The target is a density of 15.80 g/cm³ for TaNbW2 (P2/m), with a tolerance of 0.01 g/cm³. The setting varied is the strain along [100] under uniaxial stress. Each run uses PET-MAD-S 1.6 in UPET 0.3.1. Calculations are available only at -3, -2, -1 and 0 %.

The search starts at -3 %. The result is 15.98 g/cm³. A result that is too high calls for a change of setting. The change is chosen because stretching a crystal usually lowers its density. -1 % is taken next. It yields 15.84 g/cm³.

A linear estimate from the last two runs puts the target near -0.4 %. The closest setting that can be used is 0 %. The run there gives 15.78 g/cm³. No setting meets the tolerance. The target of 15.80 g/cm³ falls between the results for -1 % and 0 %. These two settings are neighbours. 0 % comes closest, at 15.78 g/cm³. Linear interpolation puts the target at about -0.3 %.